This search runs through 16 crystals of 5 elements one at a time, calculating the formation energy with PBE in GPAW, until one gives -1.0765 eV/atom within 0.0900 eV/atom. Previous calculations provide the following volume per atom for the candidates.

| candidate | structure | volume per atom (Å³) |
|---|---|---|
| Al2Ga2InSb4As | Cm | 29.784 |
| RbSrLaMoO6 | F-43m | 16.012 |
| HfTiCo3Si3Ge | Pm | 13.691 |
| Ba2SrAl3Ge3H3 | R3 | 21.141 |
| Cs3KAg2BiSb | Pm | 42.798 |
| ZrHfTiSiO8 | I-4m2 | 11.832 |
| AlIn3SbAsP2 | Ima2 | 27.852 |
| NaAgBi2P4Se12 | P1 | 28.168 |
| SiGe3C2S2O2 | P1 | 17.694 |
| In2Cu2TeSe2S | C2 | 25.772 |
| AlGaInSb2As | Cm | 29.712 |
| Ti2PdPtSiGe | P-4m2 | 17.387 |
| ZnCuPd2Ir4B4 | P1 | 12.386 |
| AlFeBiAsO6 | R3 | 12.780 |
| NaLi2TiCuSe4 | P-42m | 25.282 |
| Ba2Pd4SbAsP2 | I4mm | 22.893 |

The search is guided by earlier results for crystals of 5 elements, in which a larger volume per atom mostly came with a higher formation energy. The search starts with RbSrLaMoO6, which gives -2.4676 eV/atom. This is too low, so the next candidate has a larger volume per atom: AlGaInSb2As, with 29.712 Å³. It gives -0.1948 eV/atom. Linear estimate from the last two results: a volume per atom of about 24.397 Å³. The closest remaining candidate is NaLi2TiCuSe4, at 25.282 Å³. Result: -1.0453 eV/atom. The search ends with this crystal.